Our goal: tune the thickness of a film with (11-20) faces until the mean nearest-neighbour distance of TiS (WC type) comes to 2.3903 Å, to within 0.0020 Å. Each run is a PBEsol calculation done in GPAW 26.7.0. The settings we can run are 6.4, 8.1, 9.7 and 11.3 Å, and those are the only ones available to us.

The first run is at 11.3 Å, and it gives 2.4232 Å. Since the first run sat at one end of the range and its value was already too high, there is only one direction left to go. So we move to 8.1 Å, which gives 2.4065 Å. The direction was right, the step was too small. So we continue to 6.4 Å and get 2.3917 Å. This result is close enough to the target of 2.3903 Å, which ends the search.

Laid out in order, the runs look like this.

| thickness (Å) | mean nearest-neighbour distance (Å) |
|---|---|
| 11.3 | 2.4232 |
| 8.1 | 2.4065 |
| 6.4 | 2.3917 |